The search seeks, among 11 crystals that contain sulfur, one with a minimum direct gap of 3.40 eV to within 0.10 eV, calculating each candidate in turn with MS2 in VASP. The table lists the known mean atomic mass of every candidate.

```
candidate   structure  mean atomic mass (u)
CsYS2            R-3m                    71
Zn2SeS          P-4m2                    60
Cs2Y2S3O           Pm                    69
Mg5PbSe3S3         Cm                    55
Cd2SeS         P6_3mc                    84
Zn2SeS         P6_3mc                    60
CdS          wurtzite                    72
CuAgS            Cmcm                    68
HgPb5Te3S3       P3m1                   143
GeS2            I-42d                    46
CdHgSeS          Pmm2                   106
```

Earlier results for crystals that contain sulfur show that those with a higher mean atomic mass mostly have a smaller minimum direct gap, which guides the choice of candidates. Starting with CsYS2, the result is 3.07 eV. Since the value is too low, Zn2SeS (P-4m2) follows, with its lower mean atomic mass of 60 u. The result is 2.00 eV. The result for Zn2SeS (P-4m2) moved away from the target, against the rule of thumb, so mean atomic mass is not the only factor. To raise the result, GeS2, with a lower mean atomic mass of 46 u, is calculated next: 3.39 eV. This meets the target of 3.40 eV within the tolerance, so the crystal is the one looked for.